We want to find, among 8 crystals of space group Fd-3m that contain nickel, one with a mean nearest-neighbour distance of 2.43 Å give or take 0.02 Å. Each candidate is calculated in turn using VASP with PBE.

For every candidate the mean atomic mass is known in advance, as shown here.

| candidate | mean atomic mass (u) |
|---|---|
| Ni3S4 | 43.47 |
| FeNiO2 | 36.63 |
| Zn3Ni2Si | 56.94 |
| Ni | 58.69 |
| Ni3O4 | 34.30 |
| NiO2 | 30.23 |
| LiNiO2 | 24.41 |
| NiIr | 125.46 |

Previous results for crystals of space group Fd-3m that contain nickel show mean nearest-neighbour distance mostly increasing with mean atomic mass, so the candidates are chosen with that in mind.

The first candidate is Ni3O4, and its mean nearest-neighbour distance comes out at 1.92 Å. Since we fell short, the next choice is NiIr, with a higher mean atomic mass of 125.46 u. Its result is 2.64 Å. That is too high, so we move to a crystal with a lower mean atomic mass: Ni, at 58.69 u. It gives 2.43 Å. This is the crystal we were looking for, and the search ends here.